## Search over biaxial strain in the (001) plane for a chosen strain normal to the plane of YSe (rock salt)

Aim of these runs: find the biaxial strain in the (001) plane at which the strain normal to the plane of YSe (rock salt) comes to -0.18 % within 0.04 %. Method: PBE, program: Quantum ESPRESSO 7.5. I can only run the calculations at -2, -1, +1 and +2 %.

I start at -2 %, which gives 0.41 %. The last result is too high, and a crystal that is stretched in a plane usually gets thinner across it. I therefore chose +1 % as the next setting. Result: -0.20 %. The result matches the target of -0.18 % closely enough, so I end the search. For exactly -0.18 %, interpolation between the runs gives a setting of about +0.90 %.